Locating the pressure at which InTlSe2 (I4/mcm) attains a target longitudinal speed of sound

For InTlSe2 (I4/mcm), we seek the pressure that yields a longitudinal speed of sound of 3.303 km/s to within 0.030 km/s, by means of PBEsol calculations in VASP 6.6.1. No settings other than 0, 1.5, 3, 4.5 and 6 GPa were included in the calculations.

The first calculation, at 0 GPa, gives 2.614 km/s. The starting setting lay at the end of the available range and produced a value that was too low. Only settings on one side are thus admissible, and 1.5 GPa, tested next, gives 2.854 km/s. A straight line through the last two runs reaches the target at approximately 4.3 GPa. The nearest available setting, 4.5 GPa, gives 3.224 km/s. The last step went the right way but stopped short of the target, so 6 GPa is tried next, returning 3.355 km/s. The target of 3.303 km/s is bracketed by the neighbouring settings 4.5 GPa and 6 GPa, but both results lie outside the tolerance. The best available setting is 6 GPa, which gives 3.355 km/s, and a straight-line interpolation puts the target at approximately 5.4 GPa.

The table below collects every run reported here, in the sequence in which it was performed.

```json
[
  {"pressure (GPa)": 0, "longitudinal speed of sound (km/s)": 2.614},
  {"pressure (GPa)": 1.5, "longitudinal speed of sound (km/s)": 2.854},
  {"pressure (GPa)": 4.5, "longitudinal speed of sound (km/s)": 3.224},
  {"pressure (GPa)": 6, "longitudinal speed of sound (km/s)": 3.355}
]
```